At which biaxial strain in the (001) plane does the electronic permittivity of SiGeO4 (Cmmm) come to 3.96, within 0.01? This is answered with PBEsol in VASP. Runs are available only at -1.5, 0, +1.5 and +3 %.

At 0 %, the first run gives 3.89. The result is too low, but one run cannot show which way to move. A second run at +1.5 % gives 3.92. A straight line through the last two points crosses the target at about +3.5 %. The run at +3 %, the nearest setting, gives 3.96. With this, the target is reached. Three runs were needed in total.